## A search over crystals of space group I-4m2 that contain tellurium for a given band gap

We want to find, among 9 crystals of space group I-4m2 that contain tellurium, one with a band gap of 1.20 eV, give or take 0.08 eV. I calculate the band gap with PBE in VASP 6.6.1 for one candidate after the other.

From earlier calculations, the volume per atom of each candidate is already known. Here they are:

| candidate | volume per atom (Å³) |
|---|---|
| BaTe | 51.0 |
| GaBiTe2Se | 41.0 |
| HgTe | 29.1 |
| SnTe | 46.8 |
| Be3TeSe2 | 19.1 |
| ZnCd2Te3 | 33.9 |
| MgZn2TeSe2 | 26.6 |
| Be3Te2Se | 20.9 |
| Mg2Cd3Te5 | 35.5 |

Among crystals of space group I-4m2 that contain tellurium, a larger volume per atom has mostly gone with a smaller band gap in earlier results. That helped decide which candidate to try.

Starting with GaBiTe2Se, the result was 0.00 eV. The value is too low, so the next choice was MgZn2TeSe2, whose volume per atom is smaller at 26.6 Å³. It came out at 1.19 eV. That matches the target of 1.20 eV within the tolerance, so this is the crystal I was looking for. It took two runs to find it.